Out of 8 crystals of space group Imm2, we want the one with a longitudinal speed of sound of 4.02 km/s, within 0.20 km/s. Candidates are calculated in turn with MACE-MPA-0, using MACE. Listed below is the known mean atomic mass for each of the candidates.

| candidate | mean atomic mass (u) |
|---|---|
| NbWMoSi6 | 60 |
| Ge3Sn4Pb3 | 131 |
| Mg2Zn2CdTe5 | 93 |
| Cr3MoN2 | 47 |
| HfVP2 | 73 |
| Ga5AsP4 | 55 |
| YTaW2Mo2 | 138 |
| B3PN2 | 15 |

In earlier results for crystals of space group Imm2, the longitudinal speed of sound was mostly lower where the mean atomic mass was higher. This tells us which candidate to try next.

The first calculation, for Cr3MoN2, gives a longitudinal speed of sound of 6.40 km/s.

That is too high, so the next pick has a higher mean atomic mass: HfVP2, at 73 u. It gives 5.91 km/s.

Above the target, so a higher mean atomic mass is next: Mg2Zn2CdTe5 with 93 u. Result: 3.53 km/s.

Look at the interval first. The rule and the results put the wanted mean atomic mass between 73 u and 93 u. Then look at what is still untried: none of it lands in that interval. That leaves Mg2Zn2CdTe5 as the closest result, at 3.53 km/s, after three runs.